Search over share of Hf replaced by Zr for a given lattice parameter a of Hf (hcp)

The runs below seek the share of Hf replaced by Zr at which Hf (hcp) has a lattice parameter a of 3.180 Å, within 0.001 Å. All of them were carried out with PET-OMAD-S in UPET. Because runs are possible only at 0, 25, 50, 75 and 100 %, any setting outside this list lies beyond what the data set can address.

Starting at 100 %, the value obtained is 3.187 Å.

The search began at one end of the settings, where the result turned out too high. Only one direction was left open after that, and the following run, at 50 %, gave 3.180 Å. That result lies close enough to the target of 3.180 Å, and no further runs were needed.